Among 14 crystals that contain potassium, a crystal is sought whose band gap equals 3.931 eV, within 0.200 eV. Each candidate is calculated in turn with r2SCAN in GPAW 26.7.0.

The table below gives the mean atomic mass of each candidate, which is available in advance.

| candidate | structure | mean atomic mass (u) |
|---|---|---|
| K2NaAsCl6 | Fm-3m | 38.88 |
| K2PtF6 | P-3m1 | 43.03 |
| K2TaI6 | Fm-3m | 113.39 |
| KBi2 | cubic Laves | 152.35 |
| KBaI3 | Pnma | 111.43 |
| KN3 | R-3m | 20.28 |
| K2SnBiAsS6 | P3 | 61.20 |
| K2SnI6 | P4/mnc | 106.48 |
| K3BiCl6 | Fm-3m | 53.90 |
| K3Ta3B2O12 | P-62m | 43.69 |
| K6ZnCdH10 | I-42m | 23.47 |
| K4ZnP2 | C222_1 | 40.53 |
| KCu4Se3 | P4/mmm | 66.27 |
| KScHf2O6 | Pmm2 | 53.70 |

Guided by earlier results for crystals that contain potassium, in which a higher mean atomic mass mostly came with a smaller band gap, the search picks its candidates accordingly.

First in line is K2SnI6. Its calculated band gap is 0.941 eV. This is too low, so a crystal with a lower mean atomic mass comes next: K2PtF6, whose mean atomic mass is 43.03 u. It gives 3.171 eV. From a straight line through the two latest points, a mean atomic mass of about 21.41 u is expected to meet the target. Next comes KN3, whose mean atomic mass of 20.28 u is the closest available, with a result of 4.725 eV. According to a linear estimate from the last two results, the target corresponds to a mean atomic mass of about 31.90 u. The nearest remaining candidate is K2NaAsCl6, at 38.88 u, which yields 3.376 eV. The last two results, on a straight line, point to a mean atomic mass near 31.23 u. Among the candidates not yet calculated, K6ZnCdH10 (23.47 u) lies nearest and gives 4.068 eV. The result matches the target of 3.931 eV within the tolerance, so this is the crystal that was looked for.